A search through crystals that contain arsenic for a wanted shear modulus

In this section I try to find which of 12 crystals that contain arsenic has a shear modulus of 24.13 GPa to within 1.00 GPa, calculating the shear modulus of one candidate after another with PET-OMat-S in UPET.

The volume per atom of each candidate is already known from earlier calculations and is listed in the table below.

| candidate | volume per atom (Å³) |
|---|---|
| In2Au2SbAs2P (Pmm2) | 27.338 |
| AlTlAsP (Pmn2_1) | 25.596 |
| InBAs2 (P-4m2) | 20.888 |
| Mn3NiSb3As5 (Pm) | 17.789 |
| Al4As3P (I-42m) | 22.835 |
| Ca3Ag3AsP2 (P3) | 20.755 |
| Al4BSb2As3 (R3m) | 24.253 |
| Li2NiAs2 (Cmcm) | 16.665 |
| Al5As3P2 (Imm2) | 22.418 |
| Lu2VAsO8 (I-4m2) | 12.949 |
| GaInAsP (Pmm2) | 25.065 |
| Cd2Pt10AsP (I4/mmm) | 16.436 |

Among crystals that contain arsenic, previous results suggest that when the volume per atom is larger, the shear modulus is mostly lower, so this relation was used to select candidates.

The first candidate is GaInAsP, whose shear modulus comes out as 33.53 GPa. As this is too high, a crystal with a larger volume per atom was needed, so In2Au2SbAs2P (volume per atom of 27.338 Å³) came next and gave 5.84 GPa. The last two results give a straight line that reaches the target at a volume per atom of roughly 25.837 Å³, and AlTlAsP, whose volume per atom of 25.596 Å³ is nearest among those left, gives 26.40 GPa. Because none of the untried candidates has a volume per atom between 25.596 Å³ and 27.338 Å³, which is where the results and the search rule place the wanted crystal, we stopped after three runs. The closest value belonged to AlTlAsP, namely 26.40 GPa.